Adjustment of biaxial strain in the (11-20) plane to reach the required onset of strong absorption of MoSe2 (P6_3/mmc)

At which biaxial strain in the (11-20) plane does the onset of strong absorption of MoSe2 (P6_3/mmc) come to 1.768 eV, within 0.005 eV? Calculations with LAK in VASP answer this. Before these calculations, all structures had been relaxed with HSE06+D3. Only the settings 0, +0.8, +1.6 and +2.4 % can be run.

A first calculation at 0 % returns 1.833 eV. The extreme setting used first gave a value above the target, so the search continues on one side only, with +0.8 %. The result is 1.798 eV.

By a linear estimate, the target lies at about +1.49 %. Running at the nearest available setting, +1.6 %, gives 1.771 eV. This is within tolerance of the target, and the search ends.

For reference, the runs described above are tabulated here in chronological order.

<table>
<tr><th>strain (%)</th><th>onset of absorption above 10 per μm (eV)</th></tr>
<tr><td>0</td><td>1.833</td></tr>
<tr><td>0.8</td><td>1.798</td></tr>
<tr><td>1.6</td><td>1.771</td></tr>
</table>